### The in-plane stress of MnPO4 (Cmcm) as a function of biaxial strain in the (001) plane

The question here: at what biaxial strain in the (001) plane does the in-plane stress of MnPO4 (Cmcm) reach 3.05 GPa, within 0.40 GPa? We answer it with SevenNet-0 calculations in SevenNet. Only the settings -2, -1, +1 and +2 % can actually be computed here.

Starting at -1 %, we obtain -1.82 GPa. The current value is too low. From physics, more stretching needs more tensile stress, so the search moves on to +2 %. The result is 3.27 GPa.

That meets the target, so we stop after two runs. Between the runs, interpolation suggests 3.05 GPa is reached precisely at about +1.87 %.